For Ge (P4_32_12), we need the thickness of a hydrogen-capped film with (001) faces at which its minimum direct gap comes to 2.26 eV within 0.04 eV. We find it with r2SCAN runs in VASP 6.6.1. Geometries were relaxed with PBE before the runs reported here. Only the settings 5.4, 7.2, 9 and 10.7 Å are available for runs.

Starting at 9 Å, the calculation yields 1.64 eV. The value is below the target. With only one point, the direction is unclear, so we try 7.2 Å and get 1.78 eV. Not far enough yet. The next run, at 5.4 Å, yields 2.23 eV. Since this falls within the tolerance, no further run is needed.